This search looked among 11 crystals that contain selenium for one with a formation energy of -0.5040 eV/atom, within 0.0200 eV/atom. Candidates were calculated one after another using MS2 in GPAW 26.7.0.

The following table lists the mean atomic mass of each candidate, which was known before any calculation.

| candidate | structure | mean atomic mass (u) |
|---|---|---|
| Cd2HgSeS2 | P3m1 | 94.75 |
| BeCdSeS | R3m | 58.11 |
| Zn4TeSeS2 | Cm | 66.53 |
| Pb3TeSeS | P3m1 | 143.37 |
| LaCeTa2Se2 | P4mm | 133.15 |
| ZnCdSeS | R3m | 72.21 |
| Mg4TeSeS2 | Cm | 45.99 |
| PbSe | rock salt | 143.09 |
| Al4SeC2S | I-4 | 30.37 |
| HgSe | rock salt | 139.78 |
| MgCdSeS | R3m | 61.94 |

In earlier results for crystals that contain selenium, those with a higher mean atomic mass mostly also had a higher formation energy, and this trend guided the search.

The search began with MgCdSeS, whose formation energy came out as -1.0260 eV/atom. Being too low, this pointed to a crystal with a higher mean atomic mass. The choice was LaCeTa2Se2, with 133.15 u, and it gave -0.6107 eV/atom. To raise the value, a higher mean atomic mass was needed. PbSe, with a mean atomic mass of 143.09 u, came next and gave -0.5141 eV/atom. With this, the crystal matching -0.5040 eV/atom had been found, after three runs.